**Setting the change in volume per atom of ScVSbP (P6_3mc) by varying the pressure**

The pressure at which the change in volume per atom of ScVSbP (P6_3mc) reaches -10.9 %, within 0.5 %, is sought by calculations with PBE in Quantum ESPRESSO 7.5. Calculations are available for 5, 10, 15 and 20 GPa only.

At 5 GPa, the first run yields -4.3 %. Since the value at the extreme setting was already too high, the search is limited to the settings on one side. 10 GPa is tried next and gives -7.8 %. A linear estimate from the last two runs places the target at about 14.4 GPa, so the nearest available setting, 15 GPa, is used. It gives -10.8 %. With this, the tolerance is satisfied. In total, three runs were made.